Calculations in VASP 6.6.1 with r2SCAN are used here. They should find the share of S replaced by Se at which CaS (rock salt) reaches a band gap of 2.60 eV, within 0.01 eV. The choice of settings is fixed. Calculations can be done at 0, 25, 50, 75 and 100 %, and at no other values.

The search begins at 0 %, with a result of 2.83 eV. The first run used the setting at one end of the range. Its result was too high. Only settings on one side remain, so 50 % comes next. It gives 2.66 eV.

Next comes a linear estimate. The last two runs point to about 68 %. At 75 %, the closest setting, the result is 2.60 eV. The result matches 2.60 eV within the tolerance. We stop here.